Using MACE and MACE-MPA-0, the bulk modulus is calculated for candidates from a set of 13 crystals that contain nickel, one at a time, until a value within 5.0 GPa of 178.0 GPa is found. Table: volume per atom of each candidate, taken from earlier calculations.

<table>
<tr><th>candidate</th><th>structure</th><th>volume per atom (Å³)</th></tr>
<tr><td>Al2CoNiRu</td><td>I4mm</td><td>12.80</td></tr>
<tr><td>ScNbNi2</td><td>Pm</td><td>15.41</td></tr>
<tr><td>Ni2PdPtSi2Ge2</td><td>Pm</td><td>14.35</td></tr>
<tr><td>Fe2Co2Ni7Cu</td><td>P-4m2</td><td>11.19</td></tr>
<tr><td>NiPdSn8</td><td>C222</td><td>23.95</td></tr>
<tr><td>Al3NiAg</td><td>R3m</td><td>15.35</td></tr>
<tr><td>Fe3Co4Ni2Si3</td><td>P-3m1</td><td>11.16</td></tr>
<tr><td>Ni3Ag3Sn2</td><td>P-4m2</td><td>15.89</td></tr>
<tr><td>Co3NiRh</td><td>Imm2</td><td>11.78</td></tr>
<tr><td>Ni6As2P</td><td>P-6</td><td>12.19</td></tr>
<tr><td>CoNiPdSi6</td><td>P3m1</td><td>14.19</td></tr>
<tr><td>CoNiRu2</td><td>R-3m</td><td>12.58</td></tr>
<tr><td>Ni3CuAg2Sn2</td><td>Pm</td><td>15.16</td></tr>
</table>

Among crystals that contain nickel, a larger volume per atom has mostly gone with a lower bulk modulus in earlier results. The next candidate is chosen on this basis.

For Ni6As2P, the first crystal calculated, the bulk modulus comes out as 158.6 GPa.

The value is too low. Fe3Co4Ni2Si3, with its smaller volume per atom of 11.16 Å³, is calculated next and yields 213.6 GPa.

The two most recent results, on a straight line, reach the target at a volume per atom of approximately 11.83 Å³. Calculated next: Co3NiRh (11.78 Å³), with 207.4 GPa.

The search ends here without a candidate. According to the rule that guided it and the values computed so far, the wanted crystal would have a volume per atom from 11.78 Å³ to 12.19 Å³, and none of the candidates not yet computed lies in that interval. Of the crystals computed, Ni6As2P came closest, at 158.6 GPa.